At which number of layers does the work function of NbSe2 (P6_3/mmc) come to 5.583 eV, within 0.004 eV? This is determined with PBE+D3(BJ) in GPAW 26.7.0. Runs exist for 1, 2, 3 and 4 layers and for no other setting.

The first run, at 2 layers, gives 5.564 eV. This falls short of the target, and a single point does not show which way to move. A run at 1 layer gives 5.499 eV. Wrong direction, so we turn to 4 layers, on the other side, which gives 5.591 eV. Since the target falls between the results at 2 layers and 4 layers, we run at 3 layers, which lies between them, and obtain 5.581 eV. This meets the target within tolerance, which ends the search.